Here is the search for a bulk modulus of 33.0 GPa, within 3.0 GPa, among 12 crystals that contain antimony. Each candidate was calculated in turn with PET-OMat-S in UPET 0.3.1. The table below collects the mean nearest-neighbour distance of the candidates from earlier calculations.

```
candidate     structure  mean nearest-neighbour distance (Å)
Al4InSb5            R3m                                 2.71
Na6SbPTe8          Amm2                                 2.87
MnAlSbS             R3m                                 2.45
Mn2CoPdSb2          R3m                                 2.54
Fe2Sb2PS             Pm                                 2.35
Ga2In3Sb3As2       Imm2                                 2.70
Ga3In3SbAs4P         Pm                                 2.54
Ga3InSbAs3         Pmm2                                 2.55
Al2Ga3Sb4P           Cm                                 2.57
Al2AgSn2Sb        P-6m2                                 2.92
AlIn7Sb5As3        P3m1                                 2.74
Ba2Mg4Pb3Sb       P-4m2                                 3.11
```

Earlier results for crystals that contain antimony show that those with a larger mean nearest-neighbour distance mostly have a lower bulk modulus, so I used that to guide the choice.

Al2Ga3Sb4P came first and gave 49.9 GPa. That is too high, so the next candidate needed a larger mean nearest-neighbour distance: Al4InSb5, with 2.71 Å. It gave 45.1 GPa. Going by a straight line through the last two results, a mean nearest-neighbour distance of about 3.06 Å should hit the target. That made Ba2Mg4Pb3Sb, with 3.11 Å, the next choice, and it gave 33.1 GPa. That puts it within the tolerance, so I stopped the search with this crystal.